Candidate search for a given band gap among crystals of three elements

Search among 10 crystals of three elements for a band gap of 2.178 eV, within 0.090 eV. Method: PBE in Quantum ESPRESSO, one candidate per run. Structures: relaxed with PBEsol prior to these calculations. Known mean atomic mass for all candidates:

| candidate | structure | mean atomic mass (u) |
|---|---|---|
| ScCrC2 | P6_3/mmc | 30.2 |
| Sn2SN2 | P6_3/mmc | 59.5 |
| Al2InN3 | I4/mmm | 35.1 |
| AlBSb2 | P-4m2 | 70.3 |
| Ti2AlCu | P4/mmm | 46.6 |
| ScAgSn | P-62m | 90.5 |
| ZrHfS4 | P2_1/c | 66.3 |
| CsRbH2 | P4/mmm | 55.1 |
| TiSiO4 | C2 | 23.3 |
| AlInO3 | Cm | 38.0 |

Guide for the choice: in earlier results on crystals of three elements, those with a higher mean atomic mass mostly had a smaller band gap.

The search begins with Ti2AlCu, which gives 0.000 eV.

That is too low. Next comes a crystal with a lower mean atomic mass: TiSiO4, at 23.3 u. It gives 3.950 eV.

From a straight line through the last two points, the target corresponds to a mean atomic mass of about 33.8 u. Al2InN3, at 35.1 u, comes nearest among those left and yields 2.204 eV.

This crystal matches the target of 2.178 eV. The search ends after three runs.